## Sc3AlIn2N6 (P3m1): density against biaxial strain in the (0001) plane

We search for the biaxial strain in the (0001) plane that brings the density of Sc3AlIn2N6 (P3m1) to 5.828 g/cm³. The tolerance is 0.007 g/cm³. All runs use CHGNet 0.3.0+D3(BJ) in the chgnet package. The runs are limited to -0.75, 0, +0.75 and +1.5 %.

We start at 0 %. The result is 5.915 g/cm³.
The value so far is too high. We know that stretching a crystal usually lowers its density. This points to +0.75 % as the next setting. It gives 5.874 g/cm³.
A straight line through the last two runs reaches the target at about +1.59 %. The nearest available setting is +1.5 %. It gives 5.825 g/cm³.
This is close enough to the target of 5.828 g/cm³. The search is complete.